# Screening of crystals that contain indium by maximum zone-centre phonon frequency without LO shift

Using PBEsol in VASP 6.6.1, the maximum zone-centre phonon frequency without LO shift of 12 crystals that contain indium is calculated one candidate at a time until one lies within 10.00 cm⁻¹ of 651.35 cm⁻¹.

Values of the bulk modulus for all candidates were available from earlier calculations and are collected below.

```
candidate      structure  bulk modulus (GPa)
LiIn               Fd-3m                38.7
GaInN2               R3m               153.8
LiIn3P2Te2         P-4m2                41.0
Y2InN3              Immm               169.2
Al2In3As3P2          R3m                66.2
Sc3Ga2InN6          P3m1               213.1
AlIn2SbP2           Imm2                62.2
Al3In2AsP4          Imm2                75.6
AlIn3P4             P3m1                70.9
YScIn2N4            C2/m               181.2
InFe3C             Pm-3m               230.7
InN          zinc blende               134.7
```

Among crystals that contain indium, a higher bulk modulus has mostly gone with a higher maximum zone-centre phonon frequency without LO shift in earlier results, and the search uses this as a guide.

1. The search begins with LiIn3P2Te2. Its maximum zone-centre phonon frequency without LO shift is 358.25 cm⁻¹.
2. Below the target, the search moves to a higher bulk modulus and takes Sc3Ga2InN6 (213.1 GPa). This gives 656.65 cm⁻¹.

With a result inside the tolerance, this is the crystal sought, found after two runs.